Calculations with PBEsol in Quantum ESPRESSO are used to determine the pressure at which the maximum zone-centre phonon frequency without LO shift of CsCdCl3 (cubic perovskite) equals 243 cm⁻¹, within a tolerance of 1 cm⁻¹. The setup permits calculations at 0, 0.5, 1 and 1.5 GPa, and no other values can be chosen.

The run at 0 GPa serves as a starting point and gives 234 cm⁻¹.

An extreme setting was tried first. Its result falls short of the target, which leaves settings on one side only. Next: 1 GPa, with 253 cm⁻¹.

A linear estimate from the last two runs places the target near 0.47 GPa. We therefore run at 0.5 GPa, the closest setting available, and obtain 244 cm⁻¹.

This result lies within the tolerance of the target, and the search ends here.

All of the runs discussed so far are collected in the following table, in the order of execution.

```
pressure (GPa)  max. phonon at Γ, no LO shift (cm⁻¹)
0                                                234
1                                                253
0.5                                              244
```